Target: a shear modulus of 21.8 GPa, within 5.0 GPa. Candidates: 14 crystals of space group P-43m. Each is calculated in turn with PBE in Quantum ESPRESSO.

The mean nearest-neighbour distance of each candidate is known from earlier calculations. The values are listed below.

```json
[
  {"candidate": "Ga3InP4", "mean nearest-neighbour distance (Å)": 2.419},
  {"candidate": "GaB3P4", "mean nearest-neighbour distance (Å)": 2.058},
  {"candidate": "Sc3BePS4", "mean nearest-neighbour distance (Å)": 2.301},
  {"candidate": "Mg3ZnSe4", "mean nearest-neighbour distance (Å)": 2.537},
  {"candidate": "MgZn3Se4", "mean nearest-neighbour distance (Å)": 2.500},
  {"candidate": "Al3BP4", "mean nearest-neighbour distance (Å)": 2.178},
  {"candidate": "Zr4Co4BiSb3", "mean nearest-neighbour distance (Å)": 2.644},
  {"candidate": "Al3BAs4", "mean nearest-neighbour distance (Å)": 2.286},
  {"candidate": "Al4SbAs3", "mean nearest-neighbour distance (Å)": 2.522},
  {"candidate": "InB3N4", "mean nearest-neighbour distance (Å)": 1.716},
  {"candidate": "Si4Ge3C", "mean nearest-neighbour distance (Å)": 2.164},
  {"candidate": "Al3BN4", "mean nearest-neighbour distance (Å)": 1.746},
  {"candidate": "Al4P3N", "mean nearest-neighbour distance (Å)": 2.138},
  {"candidate": "Hg4TeSe3", "mean nearest-neighbour distance (Å)": 2.744}
]
```

Guide for the search: earlier results for crystals of space group P-43m. In these, the shear modulus is mostly lower where the mean nearest-neighbour distance is larger.

First, Hg4TeSe3 is tried. Its shear modulus is 13.0 GPa. Too low. The next pick is Mg3ZnSe4, whose mean nearest-neighbour distance is smaller, at 2.537 Å. It gives 18.0 GPa. The tolerance is met. This crystal is the result of the search.